### SiGe2Sn (Pmn2_1): adjusting thickness of a hydrogen-capped film with (100) faces to reach a chosen electron affinity

Using PBEsol in the unnamed code, we look for the thickness of a hydrogen-capped film with (100) faces at which the electron affinity of SiGe2Sn (Pmn2_1) comes to 3.07 eV, with a tolerance of 0.03 eV. Our runs are limited to the settings 4.1, 6.2, 8.2 and 10.3 Å.

We start at 6.2 Å and obtain 3.37 eV.

The value lies above the target. Since a single run does not tell us the direction, we try 8.2 Å next and obtain 3.47 eV.

We reverse the direction and run at 4.1 Å, on the other side, which gives 3.09 eV.

The result falls within the tolerance, so no further run is needed.